The aim here is to find the shear strain between [010] and [100] at which Al5GaSb6 (Pm) has a band gap of 0.776 eV, to within 0.006 eV. The runs were done with PBEsol in VASP 6.6.1. Bear in mind that we can only look at 0, +1.12, +2.25 and +3.38 %, since those are the settings for which runs can be done here.

The search begins at +3.38 %, which gives 0.685 eV.

The first run sat at one end of the available settings and its value came out too low. That leaves only the settings on one side, so the next run uses +2.25 %, which gives 0.731 eV.

A straight-line estimate through the last two runs lands at about +1.1 %. Since +1.12 % is the nearest available setting, that was run next, giving 0.775 eV.

That meets the target within the tolerance, which ends the search after three runs.